Calculations with PBEsol in the unnamed plane-wave code were run to find the share of Te replaced by S that brought the lattice parameter c of ZnCd2Te3 (C2) to 8.0982 Å within 0.0400 Å. No runs could be made outside the settings 0, 16.7, 50, 83.3 and 100 %.

Run one was done at 100 % and gave 8.0202 Å. The initial setting was at one end of the range, and the result was too low. All remaining candidates lay on one side of it. The next run used 50 % and gave 8.5054 Å. The runs at 50 % and 100 % fell on either side of the target. The intermediate setting 83.3 % gave 8.1184 Å. That value lay within the tolerance, and the search was closed. Interpolated between the runs, exactly 8.0982 Å would have been reached at about 86.7 %.